We looked for the pressure at which AlBiO3 (cubic perovskite) has a density of 9.3 g/cm³, to within 0.1 g/cm³, using r2SCAN+SOC in the unnamed code. Only the settings 0, 2.5, 5 and 10 GPa were available for the runs.

A first run was made at 5 GPa and gave 9.1 g/cm³. Because pressure raises the density and the last result was too low, the next setting followed directly: 10 GPa. Its run gave 9.3 g/cm³. With that, the target was met and the search was closed.